For Hf8C5 (R-3m), the share of Hf replaced by Ta is to be found at which the mean nearest-neighbour distance equals 2.184 Å within 0.004 Å. To this end, a series of calculations is performed in the unnamed code with PBEsol. Runs were possible at 0, 12.5, 62.5, 87.5 and 100 % only, and the discussion below is confined to these settings.

The first calculation, at 0 %, gives 2.257 Å.

The value obtained at the extreme setting used first is too high. This leaves only the settings on one side to be examined, beginning with 12.5 %, for which the calculation gives 2.216 Å.

The previous step brought the value closer to the target without reaching it. Continuing in the same direction, a run at 62.5 % yields 2.183 Å.

This lies within the tolerance, and the search therefore ends after three runs.

Interpolation between the calculated points indicates that exactly 2.184 Å would correspond to a setting of about 61.0 %.